Finding the pressure that gives RbIO4 (F-43m) a chosen density

The question here is which pressure sets the density of RbIO4 (F-43m) to 3.533 g/cm³, within 0.040 g/cm³, and we answer it with PBE calculations in Quantum ESPRESSO. Only the settings 0, 1.5, 3 and 6 GPa are open to calculation.

A first calculation at 0 GPa gives 2.961 g/cm³. So far the result is too low, and pressure raises the density. The search therefore continues with 3 GPa and obtains 3.549 g/cm³.

With this value inside the tolerance, no further run is needed. By interpolation, we estimate that exactly 3.533 g/cm³ lies at about 2.92 GPa.